Which of these 12 crystals with the zinc-blende structure reaches a density of states near the Fermi level of 0.441 states/eV per atom, to within 0.030 states/eV per atom? Candidates were calculated one by one, LDA in Quantum ESPRESSO.

The table lists the volume per atom for each candidate, from previous calculations.

| candidate | volume per atom (Å³) |
|---|---|
| ZrS | 22.5 |
| TiN | 11.5 |
| SnP | 27.9 |
| MoC | 12.3 |
| HfN | 13.9 |
| NiS | 14.9 |
| InSi | 26.3 |
| TaN | 12.8 |
| CuSe | 19.0 |
| GaSi | 21.1 |
| NbN | 12.9 |
| ZrN | 14.7 |

The choice is guided by earlier results for crystals with the zinc-blende structure, where a larger volume per atom mostly came with a higher density of states near the Fermi level.

I started with CuSe. Result: 0.731 states/eV per atom. Above target, so the next candidate has a smaller volume per atom: MoC at 12.3 Å³. It gives 0.575 states/eV per atom. The result is too high. TiN, whose volume per atom is 11.5 Å³ and so smaller, gives 0.429 states/eV per atom. That is close enough to 0.441 states/eV per atom to be within the tolerance, so this crystal is the one sought.